Crystals of three elements selected by their maximum zone-centre phonon frequency without LO shift

Among 10 crystals of three elements, we search for one whose maximum zone-centre phonon frequency without LO shift equals 185 cm⁻¹ to within 30 cm⁻¹. Each candidate is calculated in turn with r2SCAN in the unnamed code.

As a starting point, the following table gives the mean nearest-neighbour distance of each candidate, taken from earlier calculations.

```
candidate  structure  mean nearest-neighbour distance (Å)
HfSnO4          Pmma                                1.973
HfMo3N4        P-6m2                                2.156
Y5GaN6         P-6m2                                2.253
HfTiO4        I4_1md                                1.970
Ca3Ta2O8        R-3m                                1.946
NiAuSn        I4/mmm                                2.678
Cu3Ag3Sn2      P-6m2                                2.790
LaH2F         P6/mmm                                2.370
Cu2PtRh         P4mm                                2.556
BiBrO           Pnma                                2.459
```

Earlier results give a useful pointer here: among crystals of three elements, those with a larger mean nearest-neighbour distance tend, in most cases, to have a lower maximum zone-centre phonon frequency without LO shift. The search starts with Cu2PtRh, whose maximum zone-centre phonon frequency without LO shift is found to be 244 cm⁻¹. Since the value is too high, we move to a crystal with a larger mean nearest-neighbour distance, namely NiAuSn at 2.678 Å. Its result is 199 cm⁻¹. This crystal is therefore the one being looked for, and the search stops.